Calculations with PET-OMat-S+D3(BJ) in UPET 0.3.1 were used to find at which pressure the lattice parameter c of La2GeI2 (R-3m) came to 32.28 Å, within 0.08 Å. At no setting other than 0, 2, 4, 6 and 8 GPa was a run possible.

A first calculation at 2 GPa yielded 31.34 Å.

The value so far was too low. Since pressure usually shortens the lattice parameters, the next run used 0 GPa, which gave 32.24 Å.

This lay within the tolerance, and no further settings were tried.